The band gap of crystals of three elements: a targeted search

The question addressed here is which of 10 crystals of three elements has a band gap of 2.22 eV, within 0.10 eV. The band gap is calculated with PBEsol in GPAW, one candidate at a time. Prior to these calculations, all structures were relaxed with PBE.

The mean atomic mass of each candidate is already known and is listed below.

| candidate | mean atomic mass (u) |
|---|---|
| Hf2SnSe6 (Immm) | 105.5 |
| CdPbS2 (Cm) | 95.9 |
| SiGeSn2 (P3m1) | 84.5 |
| GaIn2N3 (P3m1) | 56.9 |
| ScAlN2 (Pna2_1) | 25.0 |
| ScInO3 (Cm) | 41.6 |
| LiZrS2 (R3m) | 40.6 |
| Ge6SnPb (Pm) | 95.2 |
| K8SeO3 (Pm-3m) | 36.6 |
| GaPO4 (P3_121) | 27.4 |

Earlier results for crystals of three elements show that those with a higher mean atomic mass mostly have a smaller band gap. This guides the choice of candidates.

The first crystal calculated is Hf2SnSe6, with the result 0.00 eV. The result lies below the target. Moving to a lower mean atomic mass, the next candidate is GaIn2N3, at 56.9 u, and it gives 0.00 eV. With the value too low, GaPO4 is chosen next for its lower mean atomic mass of 27.4 u. Its result is 4.37 eV. A straight line through the last two results puts the target at a mean atomic mass of about 41.9 u. Of those left, ScInO3 comes nearest (41.6 u), and it gives 2.18 eV. The result matches the target of 2.22 eV, so this is the crystal that was looked for.